# SiSe2 (Ibam): biaxial strain in the (100) plane required for a target band gap

The aim is the biaxial strain in the (100) plane that brings the band gap of SiSe2 (Ibam) to 2.56 eV, within 0.01 eV. Calculations with HSE06@PBE in GPAW answer this. Prior to these calculations, the structures were relaxed with r2SCAN+D3(BJ). Calculations are available only at -1.5, 0, +1.5 and +3 %.

We start at +1.5 %, which gives 2.63 eV. The value is too high. Since a single run gives no direction, a second run follows at -1.5 %, giving 2.56 eV. This lies within tolerance, so the search stops after two runs.